This memo tracks a search through 14 crystals with the Heusler structure for an elastic constant C44 of 60 GPa, within 4 GPa. Each candidate is run separately with PBE in VASP. For each candidate, the volume per atom from earlier calculations is listed below.

```
candidate  volume per atom (Å³)
PrMgCd2                   25.16
CoRu2Sn                   14.86
LiGa2Pt                   14.75
CuRh2Sn                   15.03
RuWMo2                    15.51
Li2ZnAl                   15.01
Li2AgBi                   18.99
Ta2OsW                    16.55
NbAlFe2                   12.89
LiMgPd2                   14.84
Li2LaGa                   20.47
Li2LaIn                   22.64
Li2LaAl                   21.29
NbAlRu2                   14.77
```

Within crystals with the Heusler structure, the elastic constant C44 is mostly lower when the volume per atom is larger, based on earlier results. We lean on that here.

Starting with LiMgPd2, we get an elastic constant C44 of 50 GPa.

Too low. Next is LiGa2Pt, whose volume per atom is smaller at 14.75 Å³, and it gives 61 GPa.

That matches the target of 60 GPa, and the search ends with this crystal.